Looking for the biaxial strain in the (10-10) plane that puts the maximum zone-centre phonon frequency without LO shift of Sc (hcp) at 226 cm⁻¹ to within 1 cm⁻¹, using r2SCAN calculations in VASP 6.6.1. The available settings are limited to 0, +0.75, +1.5 and +2.25 %, and the answer must be sought among these.

Run 1 at 0 % gives 236 cm⁻¹. Since the first run already used an extreme setting and its value was too high, the search can only move one way. +1.5 % is next and gives 226 cm⁻¹. Close enough to 226 cm⁻¹, so we're done.